Target for FeNi3 (Cu3Au type): density of 9.43 g/cm³, tolerance 0.01 g/cm³. The setting varied is strain along [110] under uniaxial stress. Calculations use LDA in VASP 6.6.1. Only -3, -2, -1 and 0 % are open for calculation.

Run 1: 0 %, result 9.38 g/cm³.

As stretching a crystal usually lowers its density, a value that is too low calls for a step toward −1 %. That run gives 9.42 g/cm³.

This result is close enough to 9.43 g/cm³, and the search ends.